For BN (wurtzite), the question is which thickness of a film with (10-10) faces gives an electron affinity of 0.99 eV, with a tolerance of 0.02 eV. The runs use HSEsol in VASP 6.6.1. Before these calculations, the structures were relaxed with a different method, r2SCAN. Calculations are available only at 4.4, 6.6, 8.8 and 11 Å.

Starting at 8.8 Å, the result is 2.07 eV. Too high so far. A second run at 4.4 Å is needed to see which way to go, and it gives 0.92 eV. The results at 4.4 Å and 8.8 Å bracket the target. The next setting, 6.6 Å, lies between them and gives 0.98 eV. That is close enough to the target of 0.99 eV, and the search stops here.